The task is to find, among 12 crystals that contain hafnium, a crystal with a density of 10.73 g/cm³, to within 0.40 g/cm³. Each candidate is calculated separately with PBEsol in Quantum ESPRESSO 7.5. The table below gives the mean atomic mass of each candidate, which is known in advance.

| candidate | structure | mean atomic mass (u) |
|---|---|---|
| ZrHfVN3 | Imm2 | 60 |
| Hf3Ge3N8 | R3 | 62 |
| Zr3HfO8 | C222 | 48 |
| HfAlIrRu | F-43m | 125 |
| Ca2HfPtO6 | C2/m | 55 |
| HfIrSb | half-Heusler | 164 |
| Hf2SiGeO8 | P3m1 | 49 |
| Zr3HfO8 | P-43m | 48 |
| HfSi2O6 | C222 | 37 |
| HfNb3N4 | P-6m2 | 64 |
| Zr2Hf2CN2 | P2 | 83 |
| HfAg3C | Pm-3m | 103 |

In earlier results for crystals that contain hafnium, crystals with a higher mean atomic mass mostly show a higher density. The choice of candidate follows this trend.

The search opens with Hf3Ge3N8, whose density turns out to be 7.75 g/cm³. The value is below the target. We therefore choose HfAg3C, which has a higher mean atomic mass of 103 u, and obtain 10.78 g/cm³. That value is near enough to the target, and we stop here with this crystal.